For BN (P6_3/mmc), the strain along [11-20] under uniaxial stress is varied until the band gap reaches 3.41 eV within 0.01 eV. Each run is a rev-vdW-DF2 calculation in VASP. The data set covers -2, -1, 0, +1 and +2 % and no intermediate settings.

The search opens with a run at +1 %, which gives 3.45 eV. This is too high, and one run does not show which way to go, so a second run follows at -1 %. It gives 3.51 eV. A linear estimate from the previous two runs gives about +2.3 %. Next comes +2 %, the nearest available setting, with 3.41 eV. This meets the target: at +2 % the value is 3.41 eV, close enough to 3.41 eV, after three runs in all.